A search among films that contain silicon for a crystal with a given ionisation energy

This protocol describes a search through 10 films that contain silicon for an ionisation energy of 6.552 eV, within 0.100 eV. The candidates are calculated one by one with Quantum ESPRESSO 7.5 at the LDA level. Structural relaxation was done beforehand, with PBEsol. The table below lists the band gap of each candidate, known from earlier calculations.

| candidate | crystal structure | film | band gap (eV) |
|---|---|---|---|
| SiGe3H(010) | – | 13 Å, H-capped, H at the surface | 0.2 |
| NaSi2N3(110) | Cmc2_1 | 4.8 Å | 2.8 |
| AlGaSi2O7(001) | – | 9 Å, Ga at the surface | 4.0 |
| TiSiC2(11-20) | P6_3mc | 8.1 Å | 0.6 |
| SiC(10-10) | wurtzite | 8.0 Å, H-capped | 2.8 |
| AlInSi2O7(001) | – | 9 Å, In at the surface | 2.1 |
| Al2Si2O7(001) | – | 9 Å, Al at the surface | 4.7 |
| SiO2(0001) | P3_121 | 7.3 Å | 3.5 |
| SrCaSi(010) | Pnma | 9.8 Å | 0.3 |
| MgSiO3(001) | C2/c | 9.8 Å | 3.0 |

For films that contain silicon, earlier results indicate that the ionisation energy is mostly higher when the band gap is larger. The next candidate is chosen with this in mind. We begin with NaSi2N3(110). Result: 4.528 eV. The value falls short of the target. A candidate with a larger band gap is Al2Si2O7(001) (4.7 eV), and its result is 7.260 eV. Joining the two latest results by a straight line, we expect the target near a band gap of 4.2 eV. We take AlGaSi2O7(001), whose band gap of 4.0 eV is nearest, and obtain 7.093 eV. The result is above the target. We therefore choose a candidate with a smaller band gap, namely SiO2(0001) (3.5 eV), and obtain 8.763 eV. SiO2(0001) does not follow the rule of thumb: its result lies further from the target. This shows that the band gap is not all that matters. The search continues. We are above the target and go to a smaller band gap: the calculation for MgSiO3(001), with a band gap of 3.0 eV, yields 6.504 eV. This crystal is therefore the one we were looking for, and the search ends after five runs.